We search 10 crystals that contain beryllium for an elastic constant C33 of 83.04 GPa, within 9.00 GPa, with one PBEsol calculation in the unnamed plane-wave code per candidate. The mean nearest-neighbour distance of each candidate, known from earlier calculations, is listed below.

<table>
<tr><th>candidate</th><th>structure</th><th>mean nearest-neighbour distance (Å)</th></tr>
<tr><td>ZnBeS2</td><td>I-42d</td><td>2.1575</td></tr>
<tr><td>BeCd2Se3</td><td>P3m1</td><td>2.4258</td></tr>
<tr><td>BeAl2SiAs4</td><td>I-42m</td><td>2.3308</td></tr>
<tr><td>Mg4BeSe5</td><td>I-4</td><td>2.4020</td></tr>
<tr><td>Li2BeSnS4</td><td>I-4</td><td>2.2214</td></tr>
<tr><td>ZnBeGe2N4</td><td>I-4</td><td>1.8372</td></tr>
<tr><td>Be2GaCuS4</td><td>I-42m</td><td>2.1561</td></tr>
<tr><td>BeGeN2</td><td>I-42d</td><td>1.7908</td></tr>
<tr><td>Na2BeSnS4</td><td>I-4</td><td>2.3103</td></tr>
<tr><td>Zn3Be2SeS4</td><td>R3m</td><td>2.1980</td></tr>
</table>

Since earlier results for crystals that contain beryllium show that a larger mean nearest-neighbour distance mostly goes with a lower elastic constant C33, the choice follows this trend. For the first candidate, Na2BeSnS4, the elastic constant C33 is 30.62 GPa. The value falls short of the target, so Zn3Be2SeS4, with a smaller mean nearest-neighbour distance of 2.1980 Å, comes next and gives 168.32 GPa. The straight line through the last two results reaches the target near a mean nearest-neighbour distance of 2.2675 Å. The nearest candidate left is Li2BeSnS4 (2.2214 Å), with 62.88 GPa. The search ended with no match. The guiding rule and the results so far place the mean nearest-neighbour distance of the wanted crystal between 2.1980 Å and 2.2214 Å. No untried candidate lies in this interval. Closest result: Li2BeSnS4, with 62.88 GPa.